We want to find the biaxial strain in the (0001) plane that brings the volume per atom of YCuO2 (P6_3/mmc) to 15.92 Å³, within 0.02 Å³. The volume per atom is calculated with BLYP, using Quantum ESPRESSO. The available settings are limited to -1, -0.5, 0, +0.5 and +1 %, and no runs are possible between or beyond them.

The search begins at 0 %. The result is 16.15 Å³.

So far the result is too high. It is known that stretching a crystal usually gives it more volume, and this points to -1 % as the next setting. That run gives 15.92 Å³. That is within the accepted range of the target, so the search finishes here.